Candidates among crystals that contain nickel for a chosen maximum zone-centre phonon frequency without LO shift

This entry records a search among 12 crystals that contain nickel for one with a maximum zone-centre phonon frequency without LO shift of 298.7 cm⁻¹, within 10.0 cm⁻¹. Candidates are calculated one after another with PET-MAD-S 1.6, using UPET.

For reference, the table below lists the volume per atom of every candidate from previous calculations.

| candidate | structure | volume per atom (Å³) |
|---|---|---|
| LaYNi2Se6 | P4/mmm | 20.872 |
| NiSi | Pmmn | 11.347 |
| NiSn | NiAs type | 16.959 |
| NiSi | P2_13 | 11.169 |
| TiNi | P2_1/m | 13.618 |
| NiAs | NiAs type | 14.030 |
| LiNiIO6 | P312 | 10.877 |
| MgNi | CsCl type | 13.619 |
| NiCu2 | fluorite | 13.234 |
| NiPdSi2 | P4mm | 12.841 |
| ZrNi2 | cubic Laves | 13.835 |
| MgNi3C | Pm-3m | 10.843 |

The choice is guided by earlier results for crystals that contain nickel: in these, the maximum zone-centre phonon frequency without LO shift is mostly lower where the volume per atom is larger.

The first candidate is ZrNi2, with a maximum zone-centre phonon frequency without LO shift of 311.2 cm⁻¹. Since this lies above the target, the next candidate is NiAs, with a larger volume per atom of 14.030 Å³. It gives 294.9 cm⁻¹. At 294.9 cm⁻¹, NiAs falls within the tolerance, and the search ends after two runs.